On the ionisation energy of films with (010) faces and the search for a target value

To identify which of 10 films with (010) faces has an ionisation energy of 6.3 eV within 0.1 eV, we compute the ionisation energy of individual candidates sequentially with HSE06 in the unnamed code. Previously calculated values of the mean nearest-neighbour distance are available for all candidates and are reported in the table that follows.

```
candidate        crystal structure    film  mean nearest-neighbour distance (Å)
ZnCd2Hg2S5(010)                 Cm   4.1 Å                                 2.38
Pb7Se2S5(010)                 C2/m   8.5 Å                                 2.74
CdGeN2(010)                 Pna2_1  13.7 Å                                 1.92
SrCa4O5(010)                  C2/m   6.8 Å                                 2.24
MgVO3(010)                    Cmcm   5.1 Å                                 1.81
Cd4HgTe4Se(010)               Imm2  11.4 Å                                 2.74
Mg2CdSe3(010)                   Cc   6.3 Å                                 2.53
Sr2MgSb2(010)               Cmc2_1   8.8 Å                                 3.01
Mg6Se5S(010)                  C2/m   5.7 Å                                 2.62
TaGaO4(010)                   P2/c  16.7 Å                                 1.90
```

The choice of the next candidate is informed by earlier results for films with (010) faces, in which the ionisation energy tends to be lower where the mean nearest-neighbour distance is larger.

1. The initial candidate, Mg6Se5S(010), returns an ionisation energy of 5.1 eV.
2. With the result too low, SrCa4O5(010) is selected for its smaller mean nearest-neighbour distance (2.24 Å). Its calculated value is 4.4 eV.
3. Contrary to the rule of thumb, SrCa4O5(010) moved the result away from the target. Evidently the mean nearest-neighbour distance does not account for everything, and the search goes on. With the result too low, MgVO3(010) is selected for its smaller mean nearest-neighbour distance (1.81 Å). Its calculated value is 6.6 eV.
4. The linear estimate based on the preceding two results gives a mean nearest-neighbour distance of roughly 1.87 Å. We therefore calculate TaGaO4(010) (1.90 Å), the closest remaining candidate, and obtain 8.7 eV.
5. The result for TaGaO4(010) moved away from the target, contrary to the rule of thumb, indicating that the mean nearest-neighbour distance is not the only factor. The search continues. With the result too high, CdGeN2(010) is selected for its larger mean nearest-neighbour distance (1.92 Å). Its calculated value is 6.3 eV.

Its result meets the target of 6.3 eV, so this is the crystal that was looked for.